### Search over thickness of a film with (110) faces for the target mean nearest-neighbour distance of CuPt (P4/mmm)

Objective: find the thickness of a film with (110) faces at which the mean nearest-neighbour distance of CuPt (P4/mmm) reaches 2.6298 Å, within 0.0010 Å. Method: MEAM calculations in LAMMPS. Only the settings 3.9, 5.9, 7.8 and 9.8 Å can be run.

A first calculation at 5.9 Å returns 2.6233 Å. Too low. To establish the direction, the next run is at 7.8 Å, which gives 2.6263 Å.

The last step went in the right direction but not far enough. The next run is at 9.8 Å, further on. It gives 2.6302 Å. This satisfies the tolerance, so no further runs are needed. Total: three runs.

The runs are summarized below in the sequence in which they were carried out.

| thickness (Å) | mean nearest-neighbour distance (Å) |
|---|---|
| 5.9 | 2.6233 |
| 7.8 | 2.6263 |
| 9.8 | 2.6302 |